NaTaO3 (cubic perovskite), minimum direct gap. Want 4.74 eV, within 0.01 eV. Will scan biaxial strain in the (001) plane. HSE06@PBE calculations in GPAW. Structures were relaxed beforehand with a different method, LDA. Settings are limited to 0, +1, +2 and +3 %. Other values cannot be run.

Run 1, at 0 %, gives 4.90 eV.

The first run used the setting at one end of the range. Its value was too high. Only settings on one side are left, so +1 % is next. It gives 4.85 eV.

By a straight line through the last two points, the target lies at about +3.2 %. The run at +3 %, the closest setting available, gives 4.74 eV.

The result is within the tolerance. The search is finished after three runs.